## A target volume per atom and where to find it among crystals that contain germanium

Here 11 crystals that contain germanium are checked one at a time for a volume per atom of 13.3 Å³, to within 0.5 Å³, using HSE06 in the unnamed plane-wave code. The table below gives the mean atomic mass of each candidate, which is known beforehand.

```json
[
  {"candidate": "TiTaSi3Ge (C2)", "mean atomic mass (u)": 64.28},
  {"candidate": "In4GeSb2Se (I-42m)", "mean atomic mass (u)": 106.80},
  {"candidate": "SrCuGe3 (I4mm)", "mean atomic mass (u)": 73.81},
  {"candidate": "CuGe2As3 (Cc)", "mean atomic mass (u)": 72.26},
  {"candidate": "Ge5Sn (Imm2)", "mean atomic mass (u)": 80.31},
  {"candidate": "ZrCuGe2 (P4/nmm)", "mean atomic mass (u)": 75.01},
  {"candidate": "Sc2GeSnO7 (Cm)", "mean atomic mass (u)": 35.75},
  {"candidate": "CrCo2Ge (Heusler)", "mean atomic mass (u)": 60.62},
  {"candidate": "Mg2GeSnS6 (R3)", "mean atomic mass (u)": 43.23},
  {"candidate": "GePbAs2 (I-42d)", "mean atomic mass (u)": 107.42},
  {"candidate": "Ba2ZrGeO6 (P4/mmm)", "mean atomic mass (u)": 53.45}
]
```

Among crystals that contain germanium, a higher mean atomic mass has mostly gone with a larger volume per atom in earlier results. That guides the choice here.

1. The search opens with Ge5Sn, whose volume per atom is 24.8 Å³.
2. That is too high, so next is a crystal with a lower mean atomic mass. This is Mg2GeSnS6, at 43.23 u, and it gives 19.9 Å³.
3. That is above the target. A crystal with a lower mean atomic mass should help, so Sc2GeSnO7 (35.75 u) is next, giving 13.4 Å³.

This is the one. No further candidates are needed.